## Finding the biaxial strain in the (100) plane that gives MgGeP2 (I-42d) the wanted strain normal to the plane

At which biaxial strain in the (100) plane does the strain normal to the plane of MgGeP2 (I-42d) reach 1.79 %, within 0.20 %? To answer this, we ran HISS+SOC calculations in the unnamed code. Keep in mind that results exist only at -2, -1, +1 and +2 %.

At +2 %, the first result is −1.96 %. So far the result is too low. We know that a crystal that is stretched in a plane usually gets thinner across it, so the search moves to −1 %. That run gives 0.95 %. From the last two runs, a linear estimate gives roughly −1.9 %. The next run is at −2 %, the nearest available, and gives 1.89 %. It is within the tolerance, so the search is done after three runs.